I ran PBE in the unnamed plane-wave code to find the biaxial strain in the (001) plane at which CoNiF4 (Cmmm) reaches a volume per atom of 12.24 Å³. The tolerance was 0.02 Å³. At the moment the only settings I can compute are 0, +1.2, +2.4 and +3.6 %.

At 0 %, the first result is 11.75 Å³.

Right now the value is too low. Since stretching a crystal usually gives it more volume, I moved to +1.2 %. The value there is 11.90 Å³.

A linear estimate through the last two runs points to about +3.9 %. +3.6 % is the nearest setting available, and it gives 12.24 Å³.

This is close enough to 12.24 Å³. The search ends after three runs.